## The maximum zone-centre phonon frequency without LO shift of crystals of four elements: a screening

Among 12 crystals of four elements, we look for one that reaches a maximum zone-centre phonon frequency without LO shift of 752 cm⁻¹, within 20 cm⁻¹, calculating each candidate with PET-OMat-S in UPET 0.3.1.

The following table collects the volume per atom of the candidates, as earlier calculations give it.

```
candidate    structure  volume per atom (Å³)
Al3Ga3As2P4       Pmm2                21.756
GaIn4Sb4As        R-3m                26.894
Hf2TiNbO8         C2/m                12.132
GaCu2AgSe4       I-42m                23.013
ScNbCd2O6       P4/mmm                13.330
Ta2NbAsO10          Cm                13.226
Mn2CoAuSb2         R3m                19.230
Al2GaInSb4       P-4m2                31.664
CoPdPtRu          Pmmm                14.022
Zn3BeSeS3         P3m1                19.593
Ga4In2As3N3       P3m1                17.775
CsNaGeAs2         Ima2                35.808
```

To choose among the candidates, the search uses what earlier results show for crystals of four elements, namely that a larger volume per atom mostly comes with a lower maximum zone-centre phonon frequency without LO shift.

Starting with Zn3BeSeS3, we find a maximum zone-centre phonon frequency without LO shift of 519 cm⁻¹. Too low, so we pick a crystal with a smaller volume per atom, namely Ta2NbAsO10 at 13.226 Å³. It yields 957 cm⁻¹. A linear estimate from the last two results points to a volume per atom near 16.206 Å³. The closest remaining candidate is Ga4In2As3N3 (17.775 Å³), which yields 622 cm⁻¹. Joining the last two results by a straight line, we expect the target at a volume per atom of about 16.010 Å³. CoPdPtRu, at 14.022 Å³, lies nearest and gives 217 cm⁻¹. The value for CoPdPtRu moves the wrong way. Clearly the volume per atom is not all that counts. Since the value is too low, we choose ScNbCd2O6, with a smaller volume per atom of 13.330 Å³. The calculation gives 751 cm⁻¹. This value meets the target of 752 cm⁻¹, so the search has found its crystal.